Finding the biaxial strain in the (0001) plane that gives ScGaIn2O6 (R3) the wanted band gap

At which biaxial strain in the (0001) plane does the band gap of ScGaIn2O6 (R3) reach 1.94 eV, within 0.02 eV? I ran PBE calculations in VASP to find out. The settings we could run are -2, -1, 0, +1 and +2 %. Nothing in between was computed.

Starting point 0 %, result 2.18 eV. The value is above the target, but one run says nothing about the slope. A second run at +2 % gives 1.95 eV. This one is inside the tolerance, and the search ends with two runs.